**Locating a target formation energy among crystals that contain rhenium**

The question is which of 11 crystals that contain rhenium has a formation energy of -2.652 eV/atom, within 0.100 eV/atom. The formation energy is calculated for one candidate at a time with PBE+U in VASP. For every candidate, the known mean atomic mass is given in the following table.

```
candidate,mean atomic mass (u)
Ba4VRe2O12 (R-3m),61.30
Na2NiRe2O7 (Cmcm),49.09
Eu2ReMo3 (P6_3/mmc),129.66
Sr2CrReO6 (Fm-3m),50.94
Sr2CoReO6 (I4/m),51.64
MnTl3ReO8 (Cm),75.56
Co2Re2O7 (R-3m),54.75
Eu2RuRe3 (P6_3/mmc),160.60
Gd3ReC7 (Cmcm),67.46
EuRe4B4 (P4_2/n),104.45
Ca4CrRe2O12 (R-3m),40.88
```

Earlier results for crystals that contain rhenium show that those with a higher mean atomic mass mostly have a higher formation energy, and this guides the choice.

First in line is Na2NiRe2O7, whose formation energy is -1.728 eV/atom. The value lies above the target, so the search turns to a lower mean atomic mass and takes Ca4CrRe2O12, at 40.88 u. This gives -2.674 eV/atom. This crystal is the one the search was looking for, found after two runs.